## Targeting a given density of states near the Fermi level within crystals of space group I4/mmm

The question is which of 12 crystals of space group I4/mmm has a density of states near the Fermi level of 0.795 states/eV per atom, within 0.010 states/eV per atom. The density of states near the Fermi level is calculated with RPBE in GPAW 26.7.0, one candidate at a time.

The following table collects the volume per atom of each candidate from earlier calculations.

```
candidate  volume per atom (Å³)
LaPd2Si2                 18.950
BaCr2As2                 22.878
LaMn2Si2                 17.599
HfAl3                    17.740
SrPd2As2                 21.140
LaAl4                    21.835
BaCu2As2                 21.991
BaPd2As2                 22.631
TaAl3                    16.267
LaPd2As2                 20.448
ZrTa2C3                  11.899
CaPd2As2                 20.107
```

Among crystals of space group I4/mmm, a larger volume per atom mostly goes with a higher density of states near the Fermi level, according to earlier results. The search uses this trend to pick the next candidate.

The search opens with CaPd2As2, at 0.402 states/eV per atom. A value that is too low calls for a larger volume per atom, so BaCr2As2, whose volume per atom is 22.878 Å³, is calculated next, giving 0.796 states/eV per atom. This is the crystal sought, and the search ends.